The target is an in-plane stress of 0.88 GPa for Ge4TeSeS2 (Pm), to within 0.20 GPa. The setting varied is biaxial strain in the (001) plane, and each run uses rev-vdW-DF2 in VASP. Calculations are available only at the following settings: -2, -1, +1 and +2 %.

The first run, at -1 %, gives -0.96 GPa. The value so far is too low. Since more stretching needs more tensile stress, the next setting is +2 %, on the side this points to. It gives 1.60 GPa.

A straight line through the last two runs reaches the target at about +1.2 %. The nearest available setting is +1 %, which gives 0.85 GPa. Here the result is close enough to 0.88 GPa to fall within the tolerance, which ends the search.